I looked for a crystal among 12 crystals that contain silicon whose minimum direct gap is 3.15 eV, allowing 0.20 eV either way, using r2SCAN in VASP 6.6.1 on one candidate at a time. The geometries come from an earlier relaxation with PBEsol. Each candidate is listed with its mean atomic mass, known beforehand.

| candidate | structure | mean atomic mass (u) |
|---|---|---|
| Si3Pb3N8 | P-6 | 58.42 |
| Si3SnO8 | R3m | 27.58 |
| ZrSiO4 | I4_1/a | 30.55 |
| SiGe3 | Pmn2_1 | 61.49 |
| HfZn4SiO8 | I-4 | 42.58 |
| SiGeO4 | Pmmm | 27.45 |
| TiNiSi | half-Heusler | 44.88 |
| SiO2 | P4_12_12 | 20.03 |
| Si3SnO8 | C2 | 27.58 |
| Si2Ge3 | R3m | 54.81 |
| SiGe | R3 | 50.36 |
| La2Si3N4O3 | P-42_1m | 38.84 |

In earlier results for crystals that contain silicon, the mean atomic mass and the minimum direct gap mostly move in opposite directions, with a higher mean atomic mass usually meaning a smaller minimum direct gap. This guides my choice. The first candidate is Si3Pb3N8, and its minimum direct gap comes out as 0.37 eV. The value falls short, so the next candidate is La2Si3N4O3, with the lower mean atomic mass of 38.84 u. I get 3.76 eV. Drawing a straight line through the two most recent results, the target corresponds to a mean atomic mass of roughly 42.36 u. Of the candidates left, HfZn4SiO8 (42.58 u) is nearest, and its result is 3.09 eV. So this is the one, found after three runs.